We looked for an elastic constant C44 of 137.1 GPa, within 7.0 GPa, among 14 crystals that contain carbon. One candidate at a time was calculated with PET-OMAD-S in UPET 0.3.1.

Previous calculations give the formation energy of all candidates. They are summarised in the table that follows.

| candidate | structure | formation energy (eV/atom) |
|---|---|---|
| LiCSN | R3m | −0.34 |
| CsLuScAsC | P4mm | −0.38 |
| Si3SnC4 | R3m | 0.11 |
| Hf4TaC5 | R-3m | −0.98 |
| SrB2C2 | I4/mcm | −0.31 |
| GeSn2C | P3m1 | 0.63 |
| Ta2Nb2CN | P3m1 | −0.78 |
| Nb2V2WC5 | R-3m | −0.40 |
| Ge3Sn5C2 | I-4m2 | 0.48 |
| Ge2PbC | P-6m2 | 0.66 |
| Nb2SiC | P4/mmm | −0.08 |
| NbAlC2 | P-6m2 | 0.15 |
| Hf2TiC3 | I4/mmm | −0.94 |
| TaMo4CN4 | P-6m2 | −0.65 |

In earlier results for crystals that contain carbon, crystals whose formation energy is higher mostly have a lower elastic constant C44. We rely on this trend when selecting candidates.

The first calculation, for CsLuScAsC, gave 1.9 GPa. Since the value was below the target, we chose a crystal with a lower formation energy. The choice was Hf4TaC5, at −0.98 eV/atom, which gave 200.1 GPa. A linear estimate from the last two results places the target near a formation energy of −0.79 eV/atom. The closest remaining candidate is Ta2Nb2CN (−0.78 eV/atom), which gave 60.0 GPa. A straight line through the last two results puts the target at a formation energy of about −0.89 eV/atom. Of the remaining candidates, Hf2TiC3 comes nearest, at −0.94 eV/atom, and it gave 138.3 GPa. It is therefore the crystal that was looked for. The search required four runs.